The aim here is to find the biaxial strain in the (010) plane at which TiTaN2 (Imm2) has a Fermi velocity of 2.442 ×10⁵ m/s, give or take 0.005 ×10⁵ m/s, using calculations with PBEsol in VASP. Before any of these values were calculated, the structures were relaxed using PBE. Only certain settings are open to the calculations here, namely 0, +1, +2 and +3 %.

Starting at +2 %, we obtain 2.368 ×10⁵ m/s. The value falls short of the target. With only one point, the direction is not yet clear, so we try 0 % next, which yields 2.445 ×10⁵ m/s. That is within the tolerance, so the search stops here.